We look for the biaxial strain in the (001) plane at which the volume per atom of TiS2 (Fd-3m) reaches 18.668 Å³, within 0.020 Å³, using PBEsol in GPAW. Only the settings -0.75, 0, +0.75 and +1.5 % are available for runs.

At 0 %, the first result is 18.526 Å³.

The value so far is too low. Since stretching a crystal usually gives it more volume, the next run uses +0.75 %, which gives 18.672 Å³.

This lies within the tolerance of the target, so the search ends after two runs.

Exactly 18.668 Å³ should lie near +0.729 %, by interpolation between the runs.